The question is which pressure gives CaTi2Pb2 (P4/nmm) a density of states near the Fermi level of 1.570 states/eV per atom, to within 0.007 states/eV per atom, and it is answered by PBEsol calculations in SIESTA. Calculations are available only at 0, 2, 4 and 8 GPa, so the answer has to be chosen from among these settings.

At 0 GPa, the first run gives a value of 1.653 states/eV per atom. We started at one end of the available settings, and the value there is too high. Only the settings on the opposite side can help, so the next run uses 4 GPa and yields 1.572 states/eV per atom. This is within the tolerance, so the search ends here after two runs.